The aim is to find the strain along [0001] under uniaxial stress that brings the band gap of KNbS3 (R3m) to 0.436 eV, to within 0.005 eV. Calculations use PBE in VASP. Any run has to use one of -1.5, -0.75, 0, +0.75 and +1.5 %.

A first run at 0 % returns 0.492 eV.

This lies above the target. A second run at +0.75 % sets the direction and gives 0.520 eV.

From a straight line through the two latest results, the target should lie near -1.50 %. The closest setting, -1.5 %, gives 0.438 eV.

This lies within the tolerance of the target, so the search ends after three runs.

All runs, in the sequence in which they were carried out, are collected here.

```
strain (%)  band gap (eV)
0                   0.492
0.75                0.520
-1.5                0.438
```